### Screening crystals of space group P6_3/mmc that contain chlorine for a target lattice parameter c

Calculations with PBE in CP2K were run on one candidate at a time to find which of 10 crystals of space group P6_3/mmc that contain chlorine had a lattice parameter c of 6.87 Å, within 0.07 Å.

The table below gives the known mean atomic mass of each candidate.

```
candidate	mean atomic mass (u)
LiNbCl3	41.24
AuCl	116.21
CsScCl3	56.84
NaCl	29.22
CsMgCl3	52.71
CsInCl3	70.82
CsCoCl3	59.64
CsCuCl3	60.56
PbClF	87.22
AgCl	71.66
```

Earlier results for crystals of space group P6_3/mmc that contain chlorine showed that those with a higher mean atomic mass mostly had a larger lattice parameter c. This guided the choice of candidates.

Starting with NaCl, the result was 5.70 Å.

The value was too low. The search moved to a higher mean atomic mass with CsCuCl3 (60.56 u), which gave 6.06 Å.

Since the last result fell short of the target, PbClF was tried next, as its mean atomic mass of 87.22 u was higher. It gave 8.32 Å.

The last two results, joined by a straight line, suggested a mean atomic mass of about 70.12 u. The next run was therefore for CsInCl3, at 70.82 u, and gave 6.91 Å.

This crystal was within the tolerance of the target, and the search ended after four runs.